The question here concerns WMoS4 (Pm): for what biaxial strain in the (001) plane is its volume per atom equal to 16.07 Å³, within 0.02 Å³? I address it with PET-OMAD-S+D3(BJ), as implemented in UPET 0.3.1. Calculations are available only at the following settings: -1, -0.5, 0, +0.5 and +1 %.

The first run, at 0 %, gives 16.32 Å³.

It is known that stretching a crystal usually gives it more volume. With the current value too high, this points me towards -1 %, where the result is 16.08 Å³.

The result falls within the tolerance, and two runs were enough to reach it.